## Adjustment of biaxial strain in the (0001) plane to a target mean nearest-neighbour distance in ZnS (P6_3mc)

The target is a mean nearest-neighbour distance of 2.3648 Å for ZnS (P6_3mc), with a tolerance of 0.0004 Å. The biaxial strain in the (0001) plane is varied between runs, each calculated with PBE in VASP. At settings other than 0, +1.2, +2.4 and +3.6 %, no runs could be done.

Starting at +3.6 %, one obtains 2.3663 Å.

The current result is too high, and stretching a crystal usually moves its atoms apart. This fixes the side on which the next setting is chosen. At +1.2 % the calculation gives 2.3634 Å.

A straight line fitted through the two latest points meets the target near +2.4 %. The closest setting available, +2.4 %, yields 2.3655 Å.

The settings +1.2 % and +2.4 % are adjacent, and the target of 2.3648 Å lies between their results, but neither result falls within the tolerance. The closer of the two is +2.4 %, with 2.3655 Å. Linear interpolation between them reaches the target at about +2.0 %.